### Searching crystals of four elements for a wanted band gap

Among 15 crystals of four elements, we looked for one with a band gap of 0.82 eV, within 0.10 eV. The band gap was calculated with r2SCAN in VASP, candidate by candidate. Earlier work had computed the formation energy for all candidates. The values follow.

```
candidate     structure  formation energy (eV/atom)
TiTaV2Si8          C222                      −0.429
ScTa2InO8            P2                      −3.080
Ga2BSbAs2         I-4m2                      −0.008
TaNb2Al7Cu2          Cm                      −0.263
Al2InB3As6           Cm                      −0.019
NaAsIN              R3m                       0.030
Sc2Ge2Te4Se          Cm                      −0.833
Ti2WMoSi4          Pmm2                      −0.283
AlAgW2O8           P2/c                      −2.268
TiMoCN               Pm                      −0.904
TiAl2PbO6         I-42m                      −2.642
Ga4B2Sb3N3           Cm                       0.059
CsAlBr2Cl2          R3m                      −1.412
HgSiSbAs     I2_12_12_1                       0.061
Ta4NbVN6            P-6                      −1.323
```

Earlier results for crystals of four elements showed a pattern. Those with a higher formation energy mostly had a smaller band gap. This guided the choice.

The search began with TiAl2PbO6, which gave 1.06 eV. That was too high. So a crystal with a higher formation energy came next: AlAgW2O8, with −2.268 eV/atom. It gave 2.42 eV. AlAgW2O8 did not follow the rule. Its result moved away from the target. Formation energy alone did not decide the outcome. We continued. Since the value is too high, we choose Sc2Ge2Te4Se, whose formation energy is higher at −0.833 eV/atom. The result is 0.75 eV. That was within the tolerance, so this crystal was the one sought. No more crystals were tried.